This section searches 16 crystals of three elements for one with a bulk modulus of 180.79 GPa within 8.00 GPa. Each candidate's bulk modulus is calculated in turn with PBEsol, using SIESTA. The mean nearest-neighbour distance of each candidate is known from earlier calculations and is listed below.

```
candidate         structure  mean nearest-neighbour distance (Å)
KMgF3      cubic perovskite                                 2.17
SrZrO3               P4/mbm                                 2.19
LiInO2                 R-3m                                 2.22
SiGeSn2                P3m1                                 2.59
Ge2SeS                 R-3m                                 2.73
ZnHgSe2                P3m1                                 2.52
Li3VO4                I-42m                                 1.82
CaMg2Bi2              P-3m1                                 3.00
HfTiS4                  I-4                                 2.28
TaFeSb         half-Heusler                                 2.56
LiTaO3                 Cmcm                                 1.90
CrWO6                P4/mmm                                 1.83
Re3MoO12              Im-3m                                 1.87
MgZnSe2              P4/mmm                                 2.71
AlIn2Sb3              P-3m1                                 2.93
TiSiC2                  R3m                                 1.94
```

In earlier work on crystals of three elements, those with a larger mean nearest-neighbour distance were mostly found to have a lower bulk modulus. Candidates are picked with this in mind.

Starting with AlIn2Sb3 gives a bulk modulus of 59.60 GPa.

This is too low, so a crystal with a smaller mean nearest-neighbour distance comes next: HfTiS4, whose mean nearest-neighbour distance is 2.28 Å. It gives 14.22 GPa.

HfTiS4 does not follow the expected trend: its result is further from the target. The mean nearest-neighbour distance alone is therefore not a reliable guide, and the search carries on. With the value below the target, a candidate with a smaller mean nearest-neighbour distance is needed, and CrWO6 (1.83 Å) gives 236.17 GPa.

A straight line through the two most recent results gives an estimated mean nearest-neighbour distance of 1.94 Å for the target. TiSiC2, whose mean nearest-neighbour distance of 1.94 Å is the nearest available, gives 185.36 GPa.

That matches the target of 180.79 GPa to within tolerance, so this crystal is the one sought, found after four runs.